Which of 17 crystals that contain selenium has a mean nearest-neighbour distance of 2.5539 Å, within 0.0200 Å? The mean nearest-neighbour distance is calculated for one candidate at a time, with r2SCAN in the unnamed plane-wave code.

The candidates and their known mean atomic mass are as follows.

| candidate | mean atomic mass (u) |
|---|---|
| La4Se3S (Pm-3m) | 103.08 |
| AlWSeS3 (Amm2) | 64.33 |
| TaCu3SeS3 (R3m) | 68.34 |
| Zn3Hg2Se5 (Imm2) | 99.22 |
| AlAgSiTe2Se2 (C2) | 82.30 |
| CdHg2Te2Se (P3m1) | 141.29 |
| Zn2CdSeS2 (Cmc2_1) | 64.38 |
| AlGaCu2Se2S2 (C2) | 55.73 |
| Zn3Hg3Se2S4 (P3m1) | 90.34 |
| Hg4Te2SeS (P3m1) | 146.07 |
| Zn2CdSn3Se3S3 (P31m) | 77.70 |
| Ga4Te2SeS3 (Cm) | 70.92 |
| CuAgHgSnSe4 (I-4) | 100.83 |
| GeSe2 (P6_222) | 76.86 |
| Zn3Te2Se (P3m1) | 88.39 |
| YbTlSeS (R3m) | 122.12 |
| ZnCd4Te4Se (R3m) | 110.44 |

In earlier results for crystals that contain selenium, the mean atomic mass and the mean nearest-neighbour distance mostly rise together: a higher mean atomic mass goes with a larger mean nearest-neighbour distance. This is used to select the next candidate. The search opens with AlGaCu2Se2S2. Its mean nearest-neighbour distance is 2.3163 Å. The value is below the target, which points to a higher mean atomic mass. Accordingly, Zn3Te2Se (mean atomic mass 88.39 u) is calculated and gives 2.5482 Å. With this value the target of 2.5539 Å is met within the tolerance, and this crystal is taken as the one sought.